Goal: among 11 crystals that contain indium, one with a bulk modulus of 125 GPa, within 5 GPa. The bulk modulus is calculated per candidate with PBE in VASP. Earlier calculations give the volume per atom for every candidate. These values are collected in the following table.

```
candidate      structure  volume per atom (Å³)
InBPN               P3m1                 14.12
In3As2P            I-4m2                 28.55
AlInP2              P3m1                 23.49
Al2GaInO6             R3                 10.13
ScInN2              R-3m                 12.28
CuInS2          P6_3/mmc                 23.58
AlIn2BO6             R32                 11.74
InCd3         Cu3Au type                 24.04
InP            rock salt                 21.22
Al2In2SbAs2P          Pm                 27.07
ScInSi2O7             C2                 12.14
```

For crystals that contain indium, earlier results link a larger volume per atom to a lower bulk modulus in most cases. The choice of candidates follows this rule.

Starting with ScInSi2O7, we get 154 GPa.

Since the value is above the target, the next choice is InBPN, whose volume per atom is larger at 14.12 Å³. The result is 125 GPa.

This crystal is the one that was looked for, and the search ends.